For MnFe3Co2 (P-3m1), which biaxial strain in the (0001) plane brings the volume per atom to 11.280 Å³, within 0.010 Å³? Each trial is a PET-OMat-S calculation in UPET. The available settings are 0, +0.5, +1 and +1.5 %. There are no runs at any other setting.

The first run is at 0 % and gives 11.223 Å³.

Current value: too low. The physics says that stretching a crystal usually gives it more volume, so the next setting is +1 %, and it yields 11.366 Å³.

Draw a straight line through the last two points: it hits the target near +0.40 %. We take +0.5 %, the closest setting, and get 11.286 Å³.

That is within the tolerance, so the search stops here.